**A target minimum direct gap among films that contain aluminium**

Among 9 films that contain aluminium, we look for a minimum direct gap of 2.3 eV within 0.1 eV, computing each candidate with PBEsol in GPAW 26.7.0. Before the search starts, we list the mean nearest-neighbour distance of each candidate from earlier calculations.

| candidate | crystal structure | film | mean nearest-neighbour distance (Å) |
|---|---|---|---|
| Al5AsP4(100) | Imm2 | 5.8 Å | 2.3554 |
| Al3Ga2InAs6(010) | Cm | 12.2 Å | 2.4622 |
| Al2Ge2O7(001) | C2/c | 9.1 Å | 1.7607 |
| AlGa2Sb3(010) | Imm2 | 13.0 Å | 2.6397 |
| NaAlSi(100) | P4/nmm | 4.1 Å | 2.5947 |
| AlIn3As2P2(010) | Cm | 4.1 Å | 2.4358 |
| GaAlAs2(010) | Cm | 10.0 Å | 2.4406 |
| AlCdAsSe(11-20) | R3m | 6.2 Å | 2.4558 |
| AlP(11-20) | wurtzite | 3.9 Å | 2.3015 |

Among films that contain aluminium, a larger mean nearest-neighbour distance has mostly gone together with a smaller minimum direct gap in earlier results, and the search makes use of this. Candidate one is GaAlAs2(010), which yields 1.6 eV. Since the result is too low, we go to a smaller mean nearest-neighbour distance: AlP(11-20), at 2.3015 Å, gives 2.3 eV. That is within the tolerance, so the search has found its crystal.